Which of 9 crystals of space group P4/mmm has a maximum zone-centre phonon frequency without LO shift of 195 cm⁻¹, within 20 cm⁻¹? The maximum zone-centre phonon frequency without LO shift is calculated with PET-OMAD-S in UPET, one candidate at a time. Below, each candidate is listed with its known mean atomic mass.

```
candidate,mean atomic mass (u)
Sr2ScVO6,36.71
Cs2GeSnCl6,66.99
GaAgTeSe,96.04
Al2RhIr,87.27
GaSb,95.74
PtMo,145.52
ZnNiAu2,129.50
LiCu4As2P,55.24
Hf2SN,100.76
```

Earlier results for crystals of space group P4/mmm show that those with a higher mean atomic mass mostly have a lower maximum zone-centre phonon frequency without LO shift. This trend guided the choice of candidates. For Hf2SN, the first candidate, the maximum zone-centre phonon frequency without LO shift comes out as 442 cm⁻¹. With the value too high, the next candidate is PtMo, with a higher mean atomic mass (145.52 u). It yields 186 cm⁻¹. PtMo meets the target with 186 cm⁻¹, after two runs.